### Looking through crystals that contain yttrium for the right effective hole mass

Here the task was to find, among 11 crystals that contain yttrium, a crystal with an effective hole mass of 0.803 mₑ (tolerance 0.060 mₑ). We worked through them one by one with PBE calculations in VASP.

Earlier calculations had already given us the minimum direct gap of all the candidates. They are listed here.

| candidate | structure | minimum direct gap (eV) |
|---|---|---|
| LuY2ScO6 | P3m1 | 4.16 |
| Y3Ga2N5 | R-3m | 0.92 |
| Y6TaNbO14 | C2/m | 3.09 |
| Y3C2I | P-3m1 | 0.34 |
| LaY2NbO7 | Cmcm | 3.07 |
| Y2AlGaN4 | Pmm2 | 1.29 |
| Y2AlInN4 | I-4m2 | 1.75 |
| Y2AlGa2N5 | I4mm | 0.45 |
| Y2TaBiO7 | Imma | 2.21 |
| Y3ZnTlP4 | P-43m | 1.83 |
| YScAl2N4 | Cmmm | 0.84 |

Among crystals that contain yttrium, earlier results showed a larger minimum direct gap mostly going with a larger effective hole mass, and that guided which candidate we picked.

The first candidate was YScAl2N4, and its effective hole mass came out as 0.269 mₑ. With the result below the target, we chose Y2AlInN4, which had a larger minimum direct gap at 1.75 eV, and got 0.847 mₑ. So this crystal was the one, and the search ended.